# Tuning the volume per atom of ZnS (P6_3mc) by biaxial strain in the (0001) plane

At which biaxial strain in the (0001) plane does the volume per atom of ZnS (P6_3mc) reach 20.01 Å³, within 0.04 Å³? This is answered here by calculations with Stillinger-Weber in LAMMPS. For reference, the available settings are 0, +1.5, +3 and +4.5 %, and no others.

The search starts at 0 %, with a result of 19.75 Å³. The value so far is too low. Since stretching a crystal usually gives it more volume, the next run moves to +3 %, which gives 20.28 Å³. A linear estimate based on the two most recent runs points to about +1.5 %. Running at the nearest setting, +1.5 %, gives 20.01 Å³. This lies within the tolerance, so the search ends after three runs.